Question: what biaxial strain in the (001) plane gives LaTiNO2 (I2_12_12_1) a volume per atom of 12.62 Å³, within 0.03 Å³? Runs at several settings with PET-MAD-S 1.6 in UPET 0.3.1 answer it. The calculations are limited to 0, +1, +2 and +3 %, and no other settings are possible.

A first calculation at 0 % gives 12.27 Å³.

The value so far is too low. Since stretching a crystal usually gives it more volume, the next setting should lie on the side that corrects this, so the next run uses +2 %. It gives 12.62 Å³. With 12.62 Å³ at +2 %, the target is met. In total two runs were made.